Among 12 crystals that contain tungsten, the search looks for one with a formation energy of −0.51 eV/atom (within 0.03 eV/atom). Each candidate is calculated separately with PBE in VASP. The following table shows the mean atomic mass of all candidates, known in advance.

| candidate | structure | mean atomic mass (u) |
|---|---|---|
| Nb2W2C3 | I4/mmm | 84.2 |
| RuWMo2 | Heusler | 119.2 |
| ReWB | Fmmm | 127.0 |
| TiWO4 | Imm2 | 49.3 |
| WMo3N2 | Imm2 | 83.3 |
| WMoN2 | P-3m1 | 77.0 |
| VWGe2 | Pmm2 | 95.0 |
| Ta2WMoP4 | Pm | 95.7 |
| CrCuWS4 | P2/m | 61.1 |
| W4SN | I-4m2 | 130.2 |
| HfNbWC3 | P3m1 | 81.9 |
| CoWMo2B3 | Cmcm | 66.7 |

For crystals that contain tungsten, the mean atomic mass and the formation energy have mostly risen together in earlier results. Those with a higher mean atomic mass tend to have a higher formation energy, and this guides the choice.

The search starts with W4SN, whose formation energy turns out to be 0.46 eV/atom. Too high, so the next choice is VWGe2, whose mean atomic mass is lower (95.0 u). The result is 0.05 eV/atom. The last result is too high, so a crystal with a lower mean atomic mass is next: WMoN2, whose mean atomic mass is 77.0 u. It gives −0.31 eV/atom. A linear estimate from the last two results places the target near a mean atomic mass of 67.0 u. The closest remaining candidate is CoWMo2B3, at 66.7 u. It gives −0.49 eV/atom. This crystal fits the search, and no further candidates are needed.